Calculations with MACE-MPA-0 (MACE 0.3.16) were used to establish which share of Te replaced by Se brings the lattice parameter b of Mg5HgTe5S (Cm) to 4.37 Å, with a tolerance of 0.01 Å. Only the settings 0, 40, 60, 80 and 100 % were accessible in the calculations.

The search begins at 40 %, where the result is 4.43 Å.

A second run at 60 % is needed, since the first value lies above the target and says nothing about the direction. It returns 4.37 Å. Since this is within the tolerance, no further runs are needed, and the search is complete after two runs.